Out of 13 crystals that contain antimony, which has a transverse speed of sound of 2.162 km/s, within 0.040 km/s? I computed candidates one after another with PET-OMAD-S in UPET. Here are the candidates with their mean nearest-neighbour distance, taken from earlier calculations:

| candidate | mean nearest-neighbour distance (Å) |
|---|---|
| Tl2CdSnSb4 (Cm) | 2.8169 |
| Ga7Sb3As2P2 (P1) | 2.4410 |
| Mg6SbAs3 (Cm) | 2.6770 |
| Al2In2SbAs2P (Amm2) | 2.5030 |
| Al6SbAs3P2 (Cm) | 2.4222 |
| Mo6SbSe8 (R-3) | 2.5389 |
| Ga3InBi2SbP (Cm) | 2.5493 |
| GaAlSb2 (Pmc2_1) | 2.6469 |
| AlSb3As3P (Pm) | 2.6158 |
| SrOs4Sb12 (Im-3) | 2.6808 |
| Ca6Sb3Br2Cl (P31m) | 2.9240 |
| LiSbTe2 (R-3m) | 2.9893 |
| Ga3In2Sb5 (R3m) | 2.6911 |

Going by past results for crystals that contain antimony, those with a larger mean nearest-neighbour distance mostly show a lower transverse speed of sound, and the candidate is chosen accordingly. First up: Al2In2SbAs2P, giving 2.447 km/s. Since the value is too high, the next candidate is AlSb3As3P, whose mean nearest-neighbour distance is larger (2.6158 Å). Result: 2.073 km/s. A linear estimate from the last two points gives a mean nearest-neighbour distance of about 2.5890 Å. Ga3InBi2SbP (2.5493 Å) is nearest and gives 1.793 km/s. The result of Ga3InBi2SbP moved away from the target, so the mean nearest-neighbour distance is only part of the picture. As the value fell short of the target, Mo6SbSe8, whose mean nearest-neighbour distance is smaller at 2.5389 Å, was calculated next and gave 2.168 km/s. That is the one, so no further candidates need to be checked.